This section looks for a change in volume per atom of 4.67 % among 12 lanthanum-doped crystals that contain oxygen, with a tolerance of 0.30 %. Calculations use MACE-MPA-0 in MACE 0.3.16 and are done one by one.

Earlier calculations give the distance to the site's neighbours for each candidate. These values are listed below.

```
candidate   crystal structure                      defect  mean distance to neighbours (Å)
CaIn2O4                spinel  La-doped, cell of 28 atoms                            2.301
MgCd3O4                  Amm2  La-doped, cell of 32 atoms                            2.299
Ba2TaGaO6               Fm-3m  La-doped, cell of 40 atoms                            2.788
Mg3Zn5O8                 Imm2  La-doped, cell of 32 atoms                            2.284
BiFeO3                    R3c  La-doped, cell of 30 atoms                            2.377
BaSrVSbO6               F-43m  La-doped, cell of 40 atoms                            2.795
MgZnO2                   P3m1  La-doped, cell of 32 atoms                            2.257
Hf3TiO8                 I-42m  La-doped, cell of 24 atoms                            2.455
Ba2SrTi3O9               Amm2  La-doped, cell of 30 atoms                            2.779
CaCeZr2O7                Imma  La-doped, cell of 44 atoms                            2.457
BaTiO3                   Amm2  La-doped, cell of 30 atoms                            2.796
ZrHfO4                     Pc  La-doped, cell of 24 atoms                            2.410
```

Earlier data on lanthanum-doped crystals that contain oxygen show a trend. A larger distance to the site's neighbours mostly comes with a smaller change in volume per atom. We start with La-doped CaIn2O4, which gives 2.30 %. To bring the value up, a crystal with a smaller distance to the site's neighbours is chosen. This is La-doped MgZnO2 (2.257 Å), which gives 5.74 %. A linear estimate from the last two results gives a distance to the site's neighbours of about 2.271 Å. The closest remaining candidate is La-doped Mg3Zn5O8 (2.284 Å), which gives 4.69 %. This crystal is the one that was looked for.